At which pressure does the lattice parameter a of HfSiO4 (I4_1/amd) come to 6.546 Å, within 0.006 Å? Calculations with PBEsol, carried out in Quantum ESPRESSO 7.5, are used to answer this. Calculations can be carried out only at the following settings: 0, 3, 6 and 12 GPa.

Starting at 6 GPa, the calculation gives 6.520 Å. The result so far is too low, and since pressure usually shortens the lattice parameters, the setting 0 GPa is the appropriate next step. It gives 6.581 Å. Drawing a straight line through the last two points puts the target near 3.4 GPa. The next run is therefore made at 3 GPa, the nearest available setting, and gives 6.549 Å. This result is acceptable within the tolerance, which ends the search.